The task was to find a crystal with a formation energy of -1.23 eV/atom, within 0.06 eV/atom, among 11 crystals that contain iodine. Calculations used PBEsol in Quantum ESPRESSO, one crystal after another. The volume per atom of every candidate was already known from earlier calculations. Here they are.

\begin{tabular}{lr}
\hline
candidate & volume per atom (Å³) \\
\hline
NaH2IO2 (Cmcm) & 14.263 \\
Zn2AsI (R3m) & 26.551 \\
CsSnI2Br (P4/mmm) & 43.383 \\
Cu6I3Br2F (P31m) & 22.435 \\
Cs4I3Br (Im-3m) & 43.996 \\
Ag2ICl (P3m1) & 29.421 \\
Cu2AgI3 (I-4m2) & 28.322 \\
Na3LiI4 (P-43m) & 40.635 \\
La10Sn6ICl (P-31m) & 30.467 \\
CaI2 (Pnnm) & 39.757 \\
Na3CrI6 (P-31c) & 35.498 \\
\hline
\end{tabular}

For crystals that contain iodine, earlier data linked volume per atom and formation energy. A larger volume per atom mostly came with a lower formation energy. That guided which candidate we tried.

1. Cu2AgI3 was calculated first. The formation energy was -0.30 eV/atom.
2. That was too high. So a crystal with a larger volume per atom came next: CsSnI2Br, with 43.383 Å³. It gave -1.19 eV/atom.

This was the crystal we were looking for. The search stopped.